The aim is to find the biaxial strain in the (001) plane at which the volume per atom of AlGa2Sb2As (Imm2) reaches 26.88 Å³, within 0.05 Å³. Calculations with PBE in GPAW are used to answer this. Calculations are available only at the settings -3, -2, -1 and 0 %.

The first run, at 0 %, gives 27.81 Å³.

At this stage the value was too high. It is known that stretching a crystal usually gives it more volume. The search therefore turned to −2 %, and the result was 27.18 Å³.

A straight line fitted to the previous two runs crosses the target at about −3.0 %. The next calculation uses the closest available setting, −3 %, and yields 26.86 Å³.

That result is within the tolerance, and the search is complete after three runs.